A target maximum zone-centre phonon frequency without LO shift among crystals of space group R-3m that contain selenium

We look for a maximum zone-centre phonon frequency without LO shift of 365 cm⁻¹, within 7 cm⁻¹, among 8 crystals of space group R-3m that contain selenium. The candidates are calculated one after the other with PBE+D3, run in CP2K. The mean atomic mass is already known for every candidate. It is listed below.

```
candidate	mean atomic mass (u)
Sb2Se3	96.1
Bi2Se3	131.0
In2Se3	93.3
Al2TeSe2	67.9
As2Se3	77.4
LiSbSe2	71.7
P2Se3	59.8
Sb2TeSe2	105.8
```

Earlier results for crystals of space group R-3m that contain selenium show that those with a higher mean atomic mass mostly have a lower maximum zone-centre phonon frequency without LO shift. We use this to guide the choice.

1. First in line is Bi2Se3. The calculated maximum zone-centre phonon frequency without LO shift is 178 cm⁻¹.
2. The result falls short of the target. So we look for a lower mean atomic mass and take LiSbSe2, with 71.7 u. Its result is 253 cm⁻¹.
3. We are below the target, so the next crystal should have a lower mean atomic mass. P2Se3 fits, with 59.8 u, and gives 363 cm⁻¹.

We are now within the tolerance, so this is the crystal the search was meant to find.